At what pressure does W3MoO12 (I4mm) have a lattice parameter a of 7.567 Å, to within 0.007 Å? I find out with calculations in the chgnet package, using CHGNet 0.3.0. I can only run calculations at the following settings: 0, 3, 6, 9 and 12 GPa.

The first run, at 0 GPa, gives 7.682 Å.

So far the result is too high. It is known that pressure usually shortens the lattice parameters. This points me to 6 GPa, and that run gives 7.613 Å.

From the last two runs, a straight line points to about 10.0 GPa. At 9 GPa, the nearest available setting, the result is 7.580 Å.

The last step went the right way but not far enough, so I go on to 12 GPa. It gives 7.547 Å.

No available setting meets the target. The neighbouring settings 9 GPa and 12 GPa give results on either side of 7.567 Å, and neither is close enough. I report 9 GPa as the closest, with 7.580 Å, and estimate by linear interpolation that the target would be reached at about 10.2 GPa.